## Finding the thickness of a film with (001) faces that gives SiN2 (Pa-3) a chosen mean nearest-neighbour distance

At which thickness of a film with (001) faces does the mean nearest-neighbour distance of SiN2 (Pa-3) reach 1.605 Å, within 0.001 Å? This section answers the question with PET-OMat-S calculations in UPET 0.3.1. Keep in mind that the settings are fixed in advance. Only 4.4, 6.7, 8.9 and 11.1 Å can be used.

At 11.1 Å, the first run gives a value of 1.610 Å. The first run was made at an extreme setting, and the result was above the target. This leaves settings on one side only. We therefore try 8.9 Å next and obtain 1.609 Å. The value moved toward the target, though not far enough. So we continue to 6.7 Å, which gives 1.605 Å. With this result close enough to 1.605 Å, the search ends after three runs.